Which of 8 crystals of space group P6_3mc has a minimum direct gap of 3.26 eV, within 0.04 eV? The minimum direct gap is calculated for one candidate at a time with r2SCAN in the unnamed code. Before these calculations, the structures were relaxed with PBE.

Known values of mean atomic mass for the candidates are as follows.

```
candidate	mean atomic mass (u)
ZnS	49
ScGa2N3	38
SiC	20
Na6MgO4	21
Li6MgO4	12
Ga2InN3	49
AlGa2N3	35
SiSnC2	43
```

Earlier results for crystals of space group P6_3mc show that those with a higher mean atomic mass mostly have a smaller minimum direct gap, which guides the choice of candidates. For ZnS, the first candidate, the minimum direct gap comes out as 2.58 eV. To raise the result, ScGa2N3, with a lower mean atomic mass of 38 u, is calculated next: 2.47 eV. With ScGa2N3 the result moved away from the target, so mean atomic mass is an imperfect guide. Since the value is too low, AlGa2N3 follows, with its lower mean atomic mass of 35 u. The result is 2.77 eV. Too low, so the search turns to a lower mean atomic mass, choosing SiC (20 u), which gives 3.28 eV. This crystal is therefore the one sought, and the search ends.